**The share of Hf replaced by Ta that gives HfC (zinc blende) a chosen bulk modulus**

This search looks for the share of Hf replaced by Ta that brings the bulk modulus of HfC (zinc blende) to 205 GPa. A deviation of up to 4 GPa is accepted. All runs use PBEsol in VASP 6.6.1. Only the settings 0, 25, 50, 75 and 100 % were available for the runs.

The starting point is 100 %. It gives 238 GPa. Since the first setting lies at one end of the range, a result that is too high leaves only one side open. The search moves to 75 %. This run gives 221 GPa.

By a linear estimate, the target lies at roughly 51 %. The run is made at 50 %, the nearest available setting. It returns 203 GPa. The result falls within the tolerance. In total, the search took three runs.